At which pressure does the volume per atom of CuIrAs2I2 (P2_1/c) come to 20.50 Å³, within 0.09 Å³? Calculations with PBE+D3(BJ) in VASP 6.6.1 give the answer. Results can be looked up for the settings 0, 2, 4 and 8 GPa, but not for any intermediate setting.

We start at 2 GPa, which gives 20.72 Å³. Given that the value is too high and that pressure lowers the volume per atom, the appropriate next setting is 4 GPa. It yields 20.26 Å³. For the settings available, 20.50 Å³ cannot be hit. It lies between the results of the neighbouring settings 2 GPa and 4 GPa, and neither is within the tolerance. The nearest result is 20.72 Å³, from 2 GPa. Drawing a straight line between the two gives about 3.0 GPa for the target.